# Finding a target volume per atom among crystals of space group Cmm2

Among 11 crystals of space group Cmm2, the search looks for one with a volume per atom of 24.54 Å³ (within 0.60 Å³). Each candidate is calculated separately with PET-OMAD-S in UPET 0.3.1.

The search uses the mean atomic mass of each candidate, already known and given in this table.

```
candidate    mean atomic mass (u)
Si7Ge                          34
Sc2Al3In3N8                    39
WMoO6                          47
BaPd2AsP                       91
CaLaBi                        129
Si3Ge2SnC2                     47
Sc3Al3Ga2N8                    29
TaNbW2Si8                      72
TiNbSiGe                       60
Al3GaSb2As2                    68
Ga2In2Sb3P                     96
```

Within crystals of space group Cmm2, previous results show a link between the two properties: a higher mean atomic mass mostly means a larger volume per atom. The next candidate is chosen with this in mind.

The search starts with Sc3Al3Ga2N8, whose volume per atom turns out to be 12.03 Å³.

Too low, so the next choice is BaPd2AsP, whose mean atomic mass is higher (91 u). The result is 20.58 Å³.

By a linear estimate from the last two results, the target corresponds to a mean atomic mass near 120 u. The closest remaining candidate is CaLaBi (129 u), which yields 32.89 Å³.

A linear estimate from the last two results places the target near a mean atomic mass of 103 u. The closest remaining candidate is Ga2In2Sb3P, at 96 u. It gives 29.06 Å³.

This search did not find a matching crystal in four runs. Its results, read together with the search rule, place the wanted mean atomic mass between 91 u and 96 u. No untried candidate has a mean atomic mass within those bounds. The closest value obtained was 20.58 Å³, for BaPd2AsP.